Picking a crystal by its ionisation energy from films with (0001) faces that contain oxygen

Which of 10 films with (0001) faces that contain oxygen has an ionisation energy of 3.935 eV, within 0.100 eV? I calculate the ionisation energy with PBE in GPAW, one candidate at a time.

From earlier calculations I already know the band gap of every candidate:

```
candidate,crystal structure,film,band gap (eV)
YIn3O6(0001),–,"10 Å, Y at the surface",1.772
SiO2(0001),P3_121,11.0 Å,3.703
K2O(0001),P-3,13.6 Å,0.220
ScIn3O6(0001),–,"10 Å, Sc at the surface",1.906
Cu6Ag2SeO3(0001),–,"12 Å, Se at the surface",0.915
Tl6TeO6(0001),R-3,7.5 Å,1.801
Rh2O3(0001),R-3c,9.3 Å,0.441
GaIn3O6(0001),–,"10 Å, Ga at the surface",1.578
Si5S2O8(0001),–,"9 Å, S at the surface",2.877
MgO(0001),P6_3/mmc,10.6 Å,3.334
```

To pick candidates, I rely on what earlier results show for films with (0001) faces that contain oxygen: those with a larger band gap mostly have a higher ionisation energy.

I begin the search with GaIn3O6(0001) and obtain 7.095 eV. This is too high, so I take a crystal with a smaller band gap next: K2O(0001), whose band gap is 0.220 eV. It gives 1.669 eV. A straight line through the last two results puts the target at a band gap of about 0.787 eV. Of the candidates left, Cu6Ag2SeO3(0001) comes nearest (0.915 eV), and it gives 4.970 eV. The last two results, joined by a straight line, point to a band gap of about 0.697 eV. I pick Rh2O3(0001), the nearest remaining candidate with 0.441 eV, which gives 4.953 eV. At this point I have to report that the search found nothing. From the rule I followed and the results collected, the band gap of the wanted crystal should lie between 0.220 eV and 0.441 eV. No candidate still on my list has a band gap in that range. For comparison, the closest result was Rh2O3(0001)'s, 4.953 eV.